Finding a crystal with the wanted band gap among crystals that contain bismuth

Which of these 13 crystals that contain bismuth reaches a band gap of 2.608 eV, within 0.100 eV? We find out by running HSEsol in the unnamed plane-wave code on one candidate after another. The geometries come from an earlier relaxation with PBE.

Each candidate's mean atomic mass is known in advance, and the table lists it.

| candidate | mean atomic mass (u) |
|---|---|
| KBa4Bi3O (I4/mcm) | 136.82 |
| LuPtBi (half-Heusler) | 193.01 |
| CuBiO2 (P4mm) | 76.13 |
| Au2BiSbS4 (Cc) | 106.61 |
| Li7BiO6 (R3) | 25.25 |
| Cd2BiBr (P-6m2) | 128.43 |
| Au2BiSbSe4 (Cc) | 130.07 |
| BiFeO3 (R3c) | 62.56 |
| Ca2TaBiO6 (I4/m) | 56.61 |
| AlBiO3 (R32) | 56.79 |
| ScBiO3 (R3c) | 60.39 |
| Mn2BiBr (P-6m2) | 99.69 |
| KTaBi2O6 (P4mm) | 73.40 |

Earlier results give a guide for crystals that contain bismuth: when the mean atomic mass is higher, the band gap is mostly smaller. Starting with Li7BiO6, we get 3.367 eV. Above the target, so we choose Ca2TaBiO6, whose mean atomic mass of 56.61 u is higher, and obtain 3.526 eV. The rule of thumb fails for Ca2TaBiO6, whose result moves away from the target. The mean atomic mass is not everything, so the search goes on. Since the result is above the target, we pick CuBiO2, with a higher mean atomic mass of 76.13 u. Result: 0.000 eV. By a linear estimate, the target should sit at a mean atomic mass near 61.69 u. So we try BiFeO3, whose mean atomic mass of 62.56 u is closest, and obtain 3.299 eV. That is too high, so next we take a crystal with a higher mean atomic mass: KTaBi2O6, whose mean atomic mass is 73.40 u. It gives 2.673 eV. So this is the crystal we wanted, and the search ends here.